A density of states near the Fermi level of 0.484 states/eV per atom, within 0.040 states/eV per atom, is sought among 11 crystals of two elements. For this purpose, the candidates are calculated individually with VASP 6.6.1 at the PBE level. The geometries were not relaxed in these calculations but had been optimized earlier with PBEsol.

For all candidates, the mean atomic mass is available beforehand. The values are listed below.

```
candidate  structure  mean atomic mass (u)
TiB2          P6/mmm                 23.16
Zr2Si         I4/mcm                 70.18
ZrAg            Cmcm                 99.55
CuSe2           Pnnm                 73.83
Nb4N3         I4/mmm                 59.09
Fe4Pt         I4/mmm                 83.69
CuIr           P-3m1                127.88
MoSi2         I4/mmm                 50.71
RhRu            P3m1                101.99
Zr3Ga2        P4/mbm                 82.62
MgNi       CsCl type                 41.50
```

Candidates were chosen with reference to earlier results for crystals of two elements, which show that a higher mean atomic mass mostly goes with a higher density of states near the Fermi level.

The search is started with Nb4N3, which gives 0.402 states/eV per atom. A crystal with a higher mean atomic mass is required because the result lies below the target. Zr2Si, with a mean atomic mass of 70.18 u, is calculated next and gives 0.501 states/eV per atom. As this value lies within the tolerance of the target, the search among the crystals was concluded with this candidate.